Among 8 crystals of space group Immm, we looked for one with a formation energy of -0.600 eV/atom, within 0.060 eV/atom. The formation energy was calculated with PBE in VASP, candidate by candidate.

Earlier work had computed the volume per atom for all candidates. The values follow.

| candidate | volume per atom (Å³) |
|---|---|
| Zr2TiC3 | 12.17 |
| ZrHf3O8 | 12.79 |
| Sr3Co6Ge4P2 | 17.30 |
| Tb3Fe4Si4 | 16.46 |
| Sc6AlN7 | 11.14 |
| Sm6InCo2 | 26.73 |
| Sm6CoNiSn | 26.94 |
| YAl6Cu6 | 14.70 |

We relied on a trend seen in crystals of space group Immm. Where the volume per atom was larger, the formation energy was mostly higher too. The next candidate was picked on that basis.

The first candidate was Sm6CoNiSn. Its formation energy came out as -0.310 eV/atom.

This was too high. We picked Sm6InCo2, with a smaller volume per atom of 26.73 Å³. The result was -0.211 eV/atom.

Sm6InCo2 did not follow the rule. Its result moved away from the target. Volume per atom alone did not decide the outcome. We continued. We are above the target. We pick a crystal with a smaller volume per atom. That is Sr3Co6Ge4P2, with 17.30 Å³, and it gives -0.571 eV/atom.

That result lay within the tolerance. This was the crystal looked for, found after three runs.